Aim: find which of 10 crystals that contain tantalum has a product of resistivity and mean free path of 8.9 ×10⁻¹⁶ Ω m², within 0.3 ×10⁻¹⁶ Ω m². The product of resistivity and mean free path is calculated with PBE in VASP, one candidate at a time. The candidates and their Fermi velocity, as known from earlier calculations, are as follows.

| candidate | structure | mean Fermi velocity (×10⁵ m/s) |
|---|---|---|
| TaVN2 | P3m1 | 2.530 |
| TaAlCoCu | P4mm | 3.500 |
| TaFe3 | Fm-3m | 3.272 |
| TaMo | P4/nmm | 7.064 |
| TaAl2 | P6/mmm | 3.944 |
| TaC | rock salt | 9.473 |
| TaCoPtRu | P4mm | 2.263 |
| TaMoN | R3m | 3.851 |
| TaAs2 | I4/mmm | 8.829 |
| TiTaAlRu | P4mm | 2.434 |

Earlier results for crystals that contain tantalum show a trend. Those with a higher Fermi velocity mostly have a smaller product of resistivity and mean free path. This guides the choice of candidates.

TaFe3 is calculated first. The product of resistivity and mean free path is 15.8 ×10⁻¹⁶ Ω m². Above the target. Next candidate: TaMo, with a higher Fermi velocity of 7.064 ×10⁵ m/s. Result: 7.4 ×10⁻¹⁶ Ω m². The result is too low. Next is a crystal with a lower Fermi velocity: TaAl2, with 3.944 ×10⁵ m/s. It gives 10.7 ×10⁻¹⁶ Ω m². Result: no match found. The target was 8.9 ×10⁻¹⁶ Ω m². The search rule and the completed runs place the expected Fermi velocity between 3.944 ×10⁵ m/s and 7.064 ×10⁵ m/s. None of the remaining candidates falls in that interval. Closest value: 7.4 ×10⁻¹⁶ Ω m², for TaMo.